Calculations with PBEsol, run in VASP, are used to find the biaxial strain in the (001) plane that brings the density of YNiBi (half-Heusler) to 8.86 g/cm³, allowing 0.04 g/cm³ either way. Only certain settings are open to the calculations here, namely -3, -1.5, 0, +1.5 and +3 %.

Starting at 0 %, we obtain 9.08 g/cm³.

At this point the value is too high. It is well established that stretching a crystal usually lowers its density, so +1.5 % is the sensible next step. It gives 8.87 g/cm³. That is within the tolerance, so the search stops here.